Setting the density of NbN (NiAs type) through the pressure

For NbN (NiAs type), we look for the pressure giving a density of 8.886 g/cm³, accepting results within 0.030 g/cm³. The calculations use PET-OMAD-S in UPET 0.3.1. No intermediate settings are available, as runs are limited to 0, 5, 10, 15 and 20 GPa.

The first run, at 0 GPa, gives 8.495 g/cm³. Because pressure raises the density and the current value is too low, the workflow selects 5 GPa as the next setting. It returns 8.637 g/cm³. A straight line through the last two runs reaches the target at about 13.8 GPa. The nearest available setting is 15 GPa, which gives 8.898 g/cm³. That is within the tolerance of the target value, and no further runs are needed.